Finding the pressure that gives MnCrSe2 (P-3m1) the wanted lattice parameter c

Our goal here: a lattice parameter c of 5.7618 Å for MnCrSe2 (P-3m1), within 0.0100 Å, by choosing the right pressure. All runs are done with PBE in GPAW. Runs can only be done at the following settings: 0, 2.5, 5 and 10 GPa.

The first setting is 0 GPa, which gives 5.8890 Å. A value that is too high has to be corrected, and because pressure usually shortens the lattice parameters, the correction means going to 5 GPa. That run gives 5.7669 Å. That is close enough to 5.7618 Å, and the search ends after two runs.